**Tuning the mean nearest-neighbour distance of La4Y2O9 (C2/m) through the biaxial strain in the (100) plane**

The aim of this part of the work was to locate the biaxial strain in the (100) plane for which the mean nearest-neighbour distance of La4Y2O9 (C2/m) equals 2.3161 Å within a tolerance of 0.0004 Å. The calculations were carried out with PBEsol in Quantum ESPRESSO 7.5. Since runs are possible only at -2.25, -1.5, -0.75 and 0 %, the answer is restricted to these values.

At 0 %, the initial run gives 2.3186 Å. It is known that stretching a crystal usually moves its atoms apart. As the current result was too high, this pointed to -0.75 % as the next setting, and the run there gave 2.3160 Å. The result is thus within the tolerance, and the search concluded after two runs in total.